# Search of crystals of four elements for a target elastic constant C44

Among 11 crystals of four elements, one with an elastic constant C44 of 63 GPa, within 4 GPa, is sought. Calculations use PET-OMat-S in UPET, one candidate per run. Known volumes per atom of the candidates, from earlier calculations, are as follows.

\begin{tabular}{lrr}
\hline
candidate & structure & volume per atom (Å³) \\
\hline
TiAlNiCu & P4mm & 13.3 \\
AlNi2SbO6 & R3 & 10.3 \\
ZnCd3Te2Se2 & P3m1 & 31.4 \\
Y6AlGaC2 & P4/mmm & 23.1 \\
Na6ZnSe3S & P6\_3mc & 24.4 \\
Pt2RuMo3Si3 & P3m1 & 16.9 \\
B4SbAsP2 & R3m & 13.9 \\
Ac4CuHgGe2 & R-3m & 29.9 \\
In4CdP4Se & R3m & 27.1 \\
Si4GeSn2C5 & P3m1 & 14.0 \\
Zr2TiNbN4 & P4/mmm & 11.3 \\
\hline
\end{tabular}

The choice of candidate follows a trend seen in earlier results for crystals of four elements. There, a larger volume per atom mostly comes with a lower elastic constant C44. AlNi2SbO6 is calculated first. Its elastic constant C44 is 105 GPa. The last value is too high. Moving to a larger volume per atom, the next candidate is Y6AlGaC2, with 23.1 Å³. It gives 60 GPa. The target of 63 GPa is met by this crystal, and the search stops here.